Setting the strain normal to the plane of NbMoSe2S2 (P-6m2) by adjustment of biaxial strain in the (0001) plane

For NbMoSe2S2 (P-6m2), the biaxial strain in the (0001) plane is varied until the calculated strain normal to the plane equals −1.4 % within 0.1 %. All runs use rev-vdW-DF2 in VASP 6.6.1. Calculations are available only at the following settings: -3, -1.5, +1.5 and +3 %.

The search begins at −1.5 %, which gives 0.6 %. At this stage the result is too high. It is known that a crystal that is stretched in a plane usually gets thinner across it. The search therefore moves to +1.5 %, where the value is −0.6 %. Drawing a straight line through the two most recent results gives an estimate of about +3.5 %. At +3 %, the nearest setting available, the value is −1.4 %. This satisfies the tolerance, and the search is concluded.

The following table records all runs described above, in chronological order.

```
strain (%),normal strain (%)
-1.5,0.6
1.5,-0.6
3,-1.4
```